We're searching for the share of W replaced by Mo that gives WO3 (P6/mmm) a formation energy of -2.2091 eV/atom, plus or minus 0.0100 eV/atom, by running PBE in SIESTA 5.4.2 at several settings. The set of possible runs is limited to 0, 33.3, 66.7 and 100 %.

Our first setting is 100 %, and it gives -1.9555 eV/atom. So the opening run was at the edge of the range, and it gave too high a value. There is no room to go further out, which means every remaining candidate is on one side. We take 66.7 % next and get -2.0380 eV/atom. Right direction, not far enough. So we continue to 33.3 % and get -2.1206 eV/atom. We're closer but still short of the target, so we go on to 0 %. That gives -2.2040 eV/atom. That's close enough to -2.2091 eV/atom: 0 % gives -2.2040 eV/atom, and we needed four runs.

For reference, here is every run in the order it was made.

```
share replaced (%)  formation energy (eV/atom)
100                                    -1.9555
66.7                                   -2.0380
33.3                                   -2.1206
0                                      -2.2040
```